For BaNaZrBiO6 (F-43m), the question is which biaxial strain in the (001) plane gives a volume per atom of 15.48 Å³ within 0.05 Å³. It is answered with PBE calculations, run in VASP. The choice is limited to -2.4, -1.2, 0, +1.2 and +2.4 %, since these are the only settings at which runs can be made.

Starting at 0 %, the calculation gives 14.88 Å³. It is known that stretching a crystal usually gives it more volume. As the value obtained so far is too low, the search moves to +2.4 %, and the result there is 15.45 Å³. This is close enough to the target to fall within the tolerance, and the search finishes with two runs.